## Al2AsP (P-4m2): choice of biaxial strain in the (001) plane for a target minimum direct gap

The target is a minimum direct gap of 1.620 eV for Al2AsP (P-4m2), with a tolerance of 0.020 eV. The setting varied is biaxial strain in the (001) plane. Each run is an HSEsol calculation in VASP. PBEsol was used for the preceding structure relaxation. The settings that can be computed are 0, +1.5, +3 and +4.5 %.

First run: 2.064 eV at 0 %. The first run sat at the edge of the available settings. It came out too high. Settings on only one side are left to try. The run with +1.5 % gives 1.920 eV.

By a straight line through the last two results, the target lies at about +4.6 %. +4.5 % is the nearest setting that can be used. It gives 1.609 eV. The search ends here, after three runs. The result is within the tolerance.

All runs described above are listed below in the order they were made.

\begin{tabular}{lr}
\hline
strain (\%) & minimum direct gap (eV) \\
\hline
0 & 2.064 \\
1.5 & 1.920 \\
4.5 & 1.609 \\
\hline
\end{tabular}